This section identifies which of 15 crystals of 5 elements has a density of 4.2 g/cm³, within 0.3 g/cm³. We calculated candidates one by one with MACE-MPA-0 in MACE 0.3.16. The table lists the mean atomic mass of each candidate, which was already known.

| candidate | mean atomic mass (u) |
|---|---|
| Al2GaB3P3N3 (P31m) | 24.3 |
| CuAg2AuPd2Sn2 (Pm) | 115.8 |
| Sr4Sc2TaNbO12 (I4/mmm) | 45.3 |
| BaSrCrBiSe6 (F-43m) | 96.0 |
| BaSrAgSbO6 (I-4) | 55.1 |
| MnFe2CoNi2Pt2 (C2/m) | 91.6 |
| YSc3Ga3In2N9 (P31m) | 43.8 |
| Y4Ti2MnCuO12 (P-1) | 38.1 |
| Ba2Ca2ZnPd3O8 (P4/mmm) | 54.2 |
| Sr4ZrHf2NbO12 (I4/mmm) | 54.2 |
| MgZnAl3InO8 (Cm) | 29.5 |
| Li2GeSnN2O2 (Pc) | 33.2 |
| Sc2AlGaSiO8 (Cm) | 26.4 |
| MgCdSi2As2P2 (C2) | 50.6 |
| ZnCdGePbO6 (R3) | 55.4 |

For crystals of 5 elements, earlier results show that the density is mostly higher where the mean atomic mass is higher. The search made use of this. The first calculation, for Ba2Ca2ZnPd3O8, gives 5.6 g/cm³. The result exceeds the target. Y4Ti2MnCuO12, with its lower mean atomic mass of 38.1 u, gives 5.3 g/cm³. To lower the result, we chose Sc2AlGaSiO8, whose mean atomic mass is lower (26.4 u). This gives 4.1 g/cm³. Sc2AlGaSiO8 gives 4.1 g/cm³, which meets the target of 4.2 g/cm³. In total we made three runs.